I search for the biaxial strain in the (0001) plane at which the density of Si5GeC6 (P3m1) comes to 3.750 g/cm³, accepting a deviation of 0.020 g/cm³. Each run is a PBE calculation in the unnamed plane-wave code. Only the following settings can be computed: -4.5, -3, -1.5 and 0 %.

I start at 0 %, which gives 3.661 g/cm³. The result is too low. I know that stretching a crystal usually lowers its density, so the next setting is −1.5 %. It gives 3.761 g/cm³.

That is close enough to the target of 3.750 g/cm³, and I stop. If I interpolate between the runs, the value 3.750 g/cm³ falls at about −1.33 %.